Among 10 crystals of space group R3m, one with a minimum optical phonon frequency of 14.2 cm⁻¹, within 2.0 cm⁻¹, is sought. Candidates are calculated one at a time with PET-OMat-S in UPET.

Each candidate's volume per atom is known from earlier calculations and appears in the following table.

```
candidate,volume per atom (Å³)
In4AuSb5,35.040
AlIn3BiAs3,30.409
Cu5Se2S3,18.771
ScAl2In2N5,13.558
ZnCd4Te3S2,30.714
Si2Sn3,29.557
HfTaVC2,12.635
SrAg4SbP,22.122
AlGaIn3Sb5,33.948
Si7Ge2Sn,22.377
```

Within crystals of space group R3m, volume per atom and minimum optical phonon frequency mostly move in opposite directions in earlier results, with a larger volume per atom giving a lower minimum optical phonon frequency. This guides which candidate comes next.

The first calculation, for AlGaIn3Sb5, gives 22.3 cm⁻¹.

Too high, so the search moves to a larger volume per atom. In4AuSb5, at 35.040 Å³, gives 14.8 cm⁻¹.

This crystal meets the target within the tolerance, which ends the search.